The search varies the pressure until the density of InCuO2 (P4mm) matches 6.967 g/cm³ within 0.050 g/cm³, using PBE in Quantum ESPRESSO. Runs are possible at 0, 2, 4 and 8 GPa only.

At 4 GPa, the first calculation gives 7.260 g/cm³. The value so far is too high. Since pressure raises the density, the search moves to 0 GPa, which gives 6.641 g/cm³. By a linear estimate from the last two runs, the target lies at about 2.1 GPa. At the nearest setting, 2 GPa, the result is 6.979 g/cm³. This lies within the tolerance, so the search stops here.